Target for this search: a maximum zone-centre phonon frequency without LO shift of 326.6 cm⁻¹, within 20.0 cm⁻¹, among 10 crystals of space group I4/mmm. Candidates are calculated in turn with MACE-MPA-0 in MACE 0.3.16. The table gives the known mean atomic mass of every candidate.

```json
[
  {"candidate": "Zr2Hf3O10", "mean atomic mass (u)": 58.5},
  {"candidate": "TaNb2", "mean atomic mass (u)": 122.3},
  {"candidate": "Pt2W", "mean atomic mass (u)": 191.3},
  {"candidate": "CoAuSn", "mean atomic mass (u)": 124.9},
  {"candidate": "Y2Ga5In", "mean atomic mass (u)": 80.2},
  {"candidate": "Y4Sb2O", "mean atomic mass (u)": 87.9},
  {"candidate": "Au8Pt", "mean atomic mass (u)": 196.8},
  {"candidate": "HfTi2C3", "mean atomic mass (u)": 51.7},
  {"candidate": "K2SrSb2O7", "mean atomic mass (u)": 43.4},
  {"candidate": "V7Ir", "mean atomic mass (u)": 68.6}
]
```

Guiding the choice is a rule from earlier results for crystals of space group I4/mmm: as mean atomic mass rises, maximum zone-centre phonon frequency without LO shift mostly falls.

For the first candidate, Zr2Hf3O10, the maximum zone-centre phonon frequency without LO shift comes out at 691.5 cm⁻¹. Since the result is above the target, TaNb2 is chosen next for its higher mean atomic mass of 122.3 u. Its result is 179.8 cm⁻¹. Next, Y4Sb2O is chosen, since its mean atomic mass of 87.9 u lies nearest to the 104.0 u given by a straight line through the last two results. It gives 411.4 cm⁻¹. After three runs, the search has not found the wanted crystal. The results so far, together with the rule that guided the search, place its mean atomic mass between 87.9 u and 122.3 u, yet none of the untried candidates falls in that range. The closest result came from Y4Sb2O, with 411.4 cm⁻¹.